We looked for the pressure that brings the minimum direct gap of HfGeO4 (I4_1/a) to 4.441 eV (tolerance 0.020 eV), calculating with PBEsol in VASP 6.6.1. We can carry out calculations at 0, 5, 10 and 20 GPa, and at no other settings.

A first calculation at 0 GPa yields 4.326 eV. The opening run used the end setting and fell short. Only one side of the range is left to try, so the next run uses 10 GPa, giving 4.547 eV. Linearly, the target should lie near 5.2 GPa. The closest setting available is 5 GPa, and it gives 4.442 eV. That is within the tolerance of the target, so the search stops here.